### Data for crystals that contain indium: locating a given effective electron mass

Calculations with PBEsol in FLEUR are used to find, among 13 crystals that contain indium, one whose effective electron mass is 0.694 mₑ within 0.010 mₑ. Candidates are taken one at a time. Each structure had first been relaxed with r2SCAN. For each candidate, the minimum direct gap is already known from previous calculations and is tabulated below.

| candidate | structure | minimum direct gap (eV) |
|---|---|---|
| Sc4AlInN6 | C2/m | 1.598 |
| LiInS2 | I4_1/amd | 1.542 |
| CaIn2O4 | spinel | 2.056 |
| YInCd2O5 | P6_3/mmc | 0.974 |
| ScIn3O6 | R3 | 2.253 |
| Lu2ScInN4 | I-4m2 | 0.592 |
| Y2ScInN4 | I-4m2 | 0.759 |
| InF3 | R-3c | 4.192 |
| ScIn2N3 | Immm | 1.226 |
| Sc4InN5 | Immm | 0.760 |
| ScInN2 | R-3m | 2.427 |
| Sc6AlInN8 | C2/m | 0.537 |
| Sc2Al3InN6 | P-3m1 | 1.862 |

For crystals that contain indium, previous results indicate that the minimum direct gap and the effective electron mass tend to rise together, a larger minimum direct gap mostly accompanying a larger effective electron mass. The next candidate is chosen with this in mind. First, Sc6AlInN8 is calculated, giving an effective electron mass of 0.288 mₑ. That falls short, so the next candidate is ScInN2, with a larger minimum direct gap of 2.427 eV. The calculation gives 0.695 mₑ. Being within the tolerance, this crystal satisfies the search, and no further candidates are examined.